Determination of the strain along [100] under uniaxial stress that yields a prescribed minimum direct gap in Ge4TeSeS2 (Pm)

For Ge4TeSeS2 (Pm), the strain along [100] under uniaxial stress giving a minimum direct gap of 1.24 eV within 0.01 eV is searched for, using HSE06@PBE as implemented in GPAW. The crystal structures had previously been relaxed with rev-vdW-DF2. The settings considered here are restricted to -2, -1, 0, +1 and +2 %.

Starting at +2 %, the calculation gives 1.34 eV. Since the result at the outermost setting already exceeded the target, only settings on one side were left. The calculation was then repeated with 0 %, which gave 1.20 eV. A straight line through the last two runs reaches the target at about +0.6 %. The nearest available setting, +1 %, gives 1.26 eV. No setting was found that meets the target. The results for 0 % and +1 %, which are adjacent, enclose 1.24 eV, yet both lie outside the tolerance. The nearest value, 1.26 eV, is obtained with +1 %, and a straight line between the two results reaches the target at roughly +0.7 %.